The question here is at which share of As replaced by Sb the density of GaIn3As4 (Pmm2) reaches 5.62 g/cm³, within 0.01 g/cm³. We answer it with PBEsol calculations in VASP 6.6.1. Runs can be done at 0, 12.5, 50, 75 and 100 %, but not at any setting in between or beyond.

The search begins at 100 %, with a result of 5.66 g/cm³. The value from the first run, taken at one end of the settings, is too high. Settings on one side are all that is left to try. Next comes 75 %, giving 5.65 g/cm³. The change helped, just not enough, so we push on to 50 %. The result there is 5.62 g/cm³. That falls close enough to 5.62 g/cm³, and the search is done.

The table below lists every run described above, in the order in which they were made.

| share replaced (%) | density (g/cm³) |
|---|---|
| 100 | 5.66 |
| 75 | 5.65 |
| 50 | 5.62 |